### Which biaxial strain in the (100) plane gives Zr4Nb2CN5 (Pm) the in-plane stress we want

What biaxial strain in the (100) plane puts the in-plane stress of Zr4Nb2CN5 (Pm) at 3.66 GPa? Within 0.80 GPa is good enough. We try settings one by one with SevenNet-l3i5 in SevenNet 0.13.0. The choices are -2, -1, +1 and +2 %. Those are the only settings we can run.

First run: +2 %. Result: 7.01 GPa. The last value was too high. We know more stretching needs more tensile stress. That tells us the side to search. +1 % is next, and it gives 3.86 GPa. That is inside the tolerance. We end the search after two runs.